### Pressure as a control parameter for the volume per atom of HfTi2NbSi4 (Pmmm)

The aim was to identify the pressure at which HfTi2NbSi4 (Pmmm) has a volume per atom of 15.04 Å³, within 0.04 Å³. To this end, PET-OMAD-S calculations were carried out with UPET 0.3.1. Only the settings 0, 2.5, 5 and 7.5 GPa could be sampled in the calculations.

A value of 14.77 Å³ resulted from the initial run at 5 GPa.

The value obtained so far was too low. Since pressure lowers the volume per atom, the search moved to 0 GPa, which gave 15.30 Å³.

From a straight line through the two most recent points, the target is expected at about 2.5 GPa. The run at 2.5 GPa, the nearest available setting, yielded 15.02 Å³.

With this value, the target is reproduced within the tolerance, and the search was terminated.